# Finding the pressure that gives CuIrAs2I2 (P2_1/c) the wanted density

For CuIrAs2I2 (P2_1/c), the density is to be brought to 9.01 g/cm³, within 0.04 g/cm³, by varying the pressure. Calculations with PBE+D3(BJ) in VASP supply the values. The accessible settings are limited to 0, 2, 4 and 8 GPa.

The first run, at 2 GPa, gives 8.81 g/cm³. The value so far is too low. Since pressure raises the density, the next setting is 4 GPa. It gives 9.01 g/cm³. The target was 9.01 g/cm³. This result is within the tolerance, so no further run is needed.